Identification of a crystal with a prescribed ionisation energy among films with (001) faces

To identify which of 13 films with (001) faces reaches an ionisation energy of 9.522 eV within 0.200 eV, the ionisation energy is calculated candidate by candidate with HSE06@PBE as implemented in GPAW 26.7.0. The crystal structures had previously been relaxed with PBEsol. The band gap of each candidate, known from earlier calculations, is listed in the following table.

| candidate | crystal structure | film | band gap (eV) |
|---|---|---|---|
| LiI(001) | – | 15 Å, Li at the surface | 5.200 |
| Ta3N5(001) | Cmcm | 5.1 Å | 1.824 |
| MgZnO2(001) | – | 12 Å, Zn at the surface | 2.889 |
| ZrHfO4(001) | P2_1 | 10.5 Å | 3.680 |
| PbTe(001) | rock salt | 6.4 Å | 1.504 |
| ZnF2(001) | – | 8 Å, Zn at the surface | 5.987 |
| ZnO(001) | rock salt | 17.1 Å | 2.581 |
| NaSb(001) | P2_1/c | 11.0 Å | 1.338 |
| Ge3Sn2O10(001) | – | 7 Å, Sn at the surface | 1.855 |
| SiGeO4(001) | C2 | 12.7 Å | 4.778 |
| ZrO2(001) | – | 8 Å, Zr at the surface | 4.971 |
| CaMgO4(001) | P2_1/c | 5.2 Å | 4.963 |
| CdSnO3(001) | C2/m | 7.0 Å | 2.607 |

Among films with (001) faces, a larger band gap has been found in earlier results to go mostly with a higher ionisation energy, and the selection was guided accordingly.

The first crystal examined is LiI(001), and its ionisation energy is 6.555 eV.

The value is too low, and ZnF2(001), having a larger band gap of 5.987 eV, is therefore examined. It gives 9.544 eV.

The target of 9.522 eV is reached within the tolerance, and the search was completed after two runs with this crystal.